Screening germanium vacancies by defect formation energy

We want a crystal with a defect formation energy of 1.71 eV, within 0.30 eV, from a list of 14 germanium vacancies. Method: PBEsol, program: unnamed code, one candidate per run. Below is the outward shift of the neighbours per candidate, as found in earlier calculations.

<table>
<tr><th>candidate</th><th>crystal structure</th><th>defect</th><th>mean outward shift of neighbours (Å)</th></tr>
<tr><td>TiPdGe</td><td>P-62m</td><td>Ge vacancy (next to 6 Pd and 3 Ti), cell of 26 atoms</td><td>−0.184</td></tr>
<tr><td>SiGe3O8</td><td>C2/m</td><td>Ge vacancy (site 1 of 2), cell of 47 atoms</td><td>0.073</td></tr>
<tr><td>SiGe4SnN8</td><td>R3m</td><td>Ge vacancy (4-fold site), cell of 27 atoms</td><td>0.125</td></tr>
<tr><td>SiGe7Sn2</td><td>Cm</td><td>Ge vacancy (site 7 of 7), cell of 29 atoms</td><td>−0.441</td></tr>
<tr><td>TiSiGe</td><td>Fdd2</td><td>Ge vacancy, cell of 35 atoms</td><td>−0.052</td></tr>
<tr><td>Si4GeC</td><td>P3m1</td><td>Ge vacancy, cell of 23 atoms</td><td>−0.470</td></tr>
<tr><td>Si2Ge7Sn5</td><td>R3m</td><td>Ge vacancy (site 4 of 7), cell of 41 atoms</td><td>−0.545</td></tr>
<tr><td>Zr2V2SiGe</td><td>P4mm</td><td>Ge vacancy, cell of 23 atoms</td><td>−0.029</td></tr>
<tr><td>Si11Ge3</td><td>Cm</td><td>Ge vacancy (site 3 of 3), cell of 55 atoms</td><td>−0.400</td></tr>
<tr><td>Sr2Ni2SiGe</td><td>Pmm2</td><td>Ge vacancy, cell of 23 atoms</td><td>0.244</td></tr>
<tr><td>Ge9Sn</td><td>R3m</td><td>Ge vacancy (site 7 of 9), cell of 29 atoms</td><td>−0.400</td></tr>
<tr><td>Ge7Sn</td><td>R3m</td><td>Ge vacancy (site 1 of 7), cell of 31 atoms</td><td>−0.395</td></tr>
<tr><td>Ge11Pb</td><td>P3m1</td><td>Ge vacancy (site 3 of 11), cell of 47 atoms</td><td>−0.607</td></tr>
<tr><td>Si3Ge11</td><td>Cm</td><td>Ge vacancy (site 1 of 11), cell of 41 atoms</td><td>−0.379</td></tr>
</table>

Among germanium vacancies, a larger outward shift of the neighbours mostly goes with a higher defect formation energy in earlier results. We use that to guide the choice.

The first run is the Ge vacancy in Zr2V2SiGe, giving 4.34 eV. Too high, so we chose the Ge vacancy in TiPdGe, with a smaller outward shift of the neighbours of −0.184 Å. It gives 1.57 eV. So this crystal is the one the search was after. Done after two runs.